This section finds the pressure at which SnO2 (rutile) has a minimum direct gap of 2.696 eV, within 0.030 eV. The runs use HSE06@PBE in GPAW. The geometry of each crystal was relaxed beforehand, using PBEsol. Values can be obtained at 0, 4, 8 and 12 GPa, but not in between.

The search starts at 4 GPa. This gives 2.931 eV. The value is too high. The direction is not yet known. A second run at 12 GPa gives 3.352 eV.

A linear estimate from the last two runs puts the target near -0.5 GPa. The closest available setting is 0 GPa, which gives 2.698 eV. This meets the target of 2.696 eV within the tolerance. The search is complete.